It was to be determined at which biaxial strain in the (010) plane the minimum optical phonon frequency of TiSi (Cmmm) comes to 138.47 cm⁻¹ within 0.90 cm⁻¹. Calculations were performed with Quantum ESPRESSO 7.5 at the PBEsol level. Only the settings -1, -0.5, 0, +0.5 and +1 % can be used for the runs.

The search was started at +0.5 %. The result was 151.05 cm⁻¹. With the value above the target and only one run available, a second point was required. At +1 %, 155.57 cm⁻¹ was obtained. According to a straight line through the last two runs, the target lies at about −0.89 %. The closest setting available, −1 %, gave 138.23 cm⁻¹. The tolerance is met, and the search is concluded with three runs in total.

The complete sequence of runs is given in the following table.

\begin{tabular}{lr}
\hline
strain (\%) & min. optical phonon at Γ (cm⁻¹) \\
\hline
0.5 & 151.05 \\
1 & 155.57 \\
-1 & 138.23 \\
\hline
\end{tabular}